Question: which of these 15 crystals that contain zirconium reaches a band gap of 5.3 eV, within 0.2 eV? I answer it by calculating candidates one by one with SCAN in GPAW. The table below shows the mean nearest-neighbour distance for every candidate, taken from earlier calculations.

```
candidate	structure	mean nearest-neighbour distance (Å)
ZrIrSb	half-Heusler	2.7164
ZrTeO	half-Heusler	2.7462
ZrIrAs	half-Heusler	2.6290
CaZrIn3Sn3	P4mm	3.1766
BaCaZr2O6	Fm-3m	2.2461
ZrCdCu2	Heusler	2.7375
ZrP	P6_3/mmc	2.6173
ZrSO	half-Heusler	2.4871
ZrInAu	half-Heusler	2.7817
ZrSiO4	F-43m	1.6795
ZrSeO	half-Heusler	2.5774
ZrHf	R-3m	3.1646
SrZrO3	cubic perovskite	2.2378
ZrAlCu2	Heusler	2.6782
Li2ZrF6	P-31m	2.0065
```

Among crystals that contain zirconium, a larger mean nearest-neighbour distance has mostly gone with a smaller band gap in earlier results, and this guides my choice.

1. The first candidate is ZrAlCu2. Its band gap is 0.0 eV.
2. Since that falls short, I pick ZrSiO4, with the smaller mean nearest-neighbour distance of 1.6795 Å. Its result is 5.4 eV.

With this I have found the crystal for the target of 5.3 eV after two runs.